### Notes on biaxial strain in the (0001) plane and the target volume per atom of Ga4Se3S (P3m1)

Question: at which biaxial strain in the (0001) plane does the volume per atom of Ga4Se3S (P3m1) reach 23.996 Å³, within 0.070 Å³? Calculations with PBE+D3(BJ) in VASP 6.6.1 are used to find out. Calculations are limited to -2, -1, 0, +1 and +2 %.

The first setting tried is 0 %, which gives 23.633 Å³. Current value too low. As stretching a crystal usually gives it more volume, +1 % is the setting to try now. It gives 23.963 Å³. Target reached, and the search ends after two runs.